## Transverse strain of TiCr3O6 (R3) as a function of strain along [1-100] under uniaxial stress

For TiCr3O6 (R3), which strain along [1-100] under uniaxial stress gives a transverse strain of −0.313 %, within 0.070 %? Each run is a PBEsol calculation in the unnamed plane-wave code. The calculations can be done at -2, -1, +1 and +2 % and at no other setting.

The first run is at −1 %. It gives 0.352 %. Because a crystal that is stretched in one direction usually shrinks across it and the current value is too high, the next setting to try is +1 %. This yields −0.341 %.

That meets the tolerance, and the search stops after two runs. The runs, interpolated, place exactly −0.313 % near +0.92 %.